I went looking among 8 crystals of space group R32 that contain oxygen for one with a band gap of 1.373 eV (tolerance 0.070 eV), running GPAW with revPBE on one candidate after another. The structures themselves come from an earlier relaxation with PBEsol.

The mean atomic mass is already known for every candidate, and I list it below.

| candidate | mean atomic mass (u) |
|---|---|
| YAl2InO6 | 35.37 |
| ZnSnO3 | 46.42 |
| ZrGa2PbO6 | 53.39 |
| BaSc2SnO6 | 44.19 |
| SrZrGa2O6 | 41.43 |
| BaHfBi2O6 | 82.98 |
| BaSc2HfO6 | 50.17 |
| YGa2InO6 | 43.92 |

The choice was guided by earlier results on crystals of space group R32 that contain oxygen: those with a higher mean atomic mass mostly have a smaller band gap.

I began with ZnSnO3 and found a band gap of 1.255 eV. Too low. Next I took YGa2InO6, whose mean atomic mass is lower (43.92 u), and got 2.098 eV. That was too high. I tried BaSc2SnO6 next, with a mean atomic mass of 44.19 u, which is higher, and found 1.333 eV. So this is the crystal I was looking for, and I stopped after three runs.